The aim is to find, among 16 crystals that contain oxygen, a crystal whose maximum zone-centre phonon frequency without LO shift is 869.25 cm⁻¹, to within 20.00 cm⁻¹. Candidates are calculated one after the other using PBE in VASP. Here are the candidates together with their mean nearest-neighbour distance, as found in earlier calculations.

```
candidate  structure  mean nearest-neighbour distance (Å)
Li2NbVO6          R3                                 1.85
ScNbO4         P-4m2                                 2.01
InAg3O2         R-3m                                 2.14
BaTi2PbO6       Amm2                                 2.03
LaGa2BiO6         R3                                 2.07
VAlO4          I-4m2                                 1.88
Mg3ZnO4       P4/mmm                                 2.12
TaInO4          Cmmm                                 2.02
Al2SeO2       I4/mmm                                 2.14
LiTa2AgO6         R3                                 2.01
LaTaO4          R-3m                                 2.14
CsSbH2O4        P2_1                                 1.53
MgAl2SiO6      P-6m2                                 1.80
TiGe3O8         Immm                                 1.91
Na2TaBiO6     P4/mmm                                 2.17
SrFeCO2       P4/mmm                                 2.08
```

In earlier results for crystals that contain oxygen, the ones with a larger mean nearest-neighbour distance mostly had a lower maximum zone-centre phonon frequency without LO shift. This serves as a guide for the search.

1. The first candidate is CsSbH2O4, and its maximum zone-centre phonon frequency without LO shift comes out as 2390.46 cm⁻¹.
2. Since the result is above the target, a crystal with a larger mean nearest-neighbour distance comes next. Mg3ZnO4, at 2.12 Å, gives 591.11 cm⁻¹.
3. A linear estimate based on the last two results gives a mean nearest-neighbour distance of about 2.03 Å. Since BaTi2PbO6 is nearest among those left, at 2.03 Å, it is calculated next and gives 653.82 cm⁻¹.
4. Since the result is below the target, a crystal with a smaller mean nearest-neighbour distance comes next. ScNbO4, at 2.01 Å, gives 635.89 cm⁻¹.
5. The result for ScNbO4 moved away from the target, against the rule of thumb, so the mean nearest-neighbour distance is not all that counts. The search goes on. To bring the value up, a crystal with a smaller mean nearest-neighbour distance is needed. TiGe3O8, with a mean nearest-neighbour distance of 1.91 Å, gives 794.96 cm⁻¹.
6. A linear estimate from the last two results points to a mean nearest-neighbour distance of about 1.86 Å. Li2NbVO6, at 1.85 Å, is the nearest of those left, and its result is 864.93 cm⁻¹.

So this is the crystal in question, and the search stops after six runs.